The task was to find the pressure that brought the density of ZrTaN2 (P3m1) to 8.94 g/cm³, within 0.01 g/cm³. Calculations were done with optB88-vdW in CP2K 2026.2. The search was limited to the settings for which runs were possible, namely 0, 1.5, 3, 4.5 and 6 GPa.

We started at 0 GPa, which gave 8.74 g/cm³.
So far the value had been too low. As pressure raises the density, the search continued at 3 GPa, where the result was 8.88 g/cm³.
A linear estimate from the last two runs put the target near 4.3 GPa, so we ran at 4.5 GPa, the closest setting available. It gave 8.95 g/cm³.
This met the target of 8.94 g/cm³ within the tolerance after three runs in total.